Calculations with SevenNet-0+D3(BJ) in SevenNet 0.13.0 are carried out at several settings of pressure in order to determine where the density of In3TeSeS (Cm) reaches 5.6 g/cm³, within 0.1 g/cm³. Runs can be carried out at 0, 1.5, 3 and 4.5 GPa only.

An initial calculation at 0 GPa yields 5.3 g/cm³. The present value is too low. As pressure raises the density, the appropriate next setting is 1.5 GPa. The calculation at this setting gives 5.6 g/cm³. This value agrees with the target of 5.6 g/cm³ within the tolerance, so no further run is required.